### Finding the biaxial strain in the (111) plane that gives MnTe (zinc blende) a desired magnetocrystalline anisotropy per volume

The question addressed here is at which biaxial strain in the (111) plane the magnetocrystalline anisotropy per volume of MnTe (zinc blende) reaches -0.185 MJ/m³, within 0.030 MJ/m³, and it is answered by PBEsol calculations in VASP. Calculations are available only at -1.5, -0.75, 0, +0.75 and +1.5 %, so the answer can be given only in terms of these settings.

A first calculation at 0 % gives a value of 0.000 MJ/m³. This is too high, and a single run does not show in which direction the setting should move, so a second run is made at −1.5 %, giving 0.323 MJ/m³. A straight line through the last two runs reaches the target at about +0.86 %. The nearest available setting is +0.75 %, which gives -0.110 MJ/m³. The change went the right way without going far enough, so a run further along, at +1.5 %, follows. It gives -0.201 MJ/m³. No further calculation is required, as this result already lies within the tolerance.

For reference, the table that follows lists every run discussed so far, arranged in the sequence in which it was performed.

```
strain (%),"magnetic anisotropy per volume, positive for an easy axis (MJ/m³)"
0,0.000
-1.5,0.323
0.75,-0.110
1.5,-0.201
```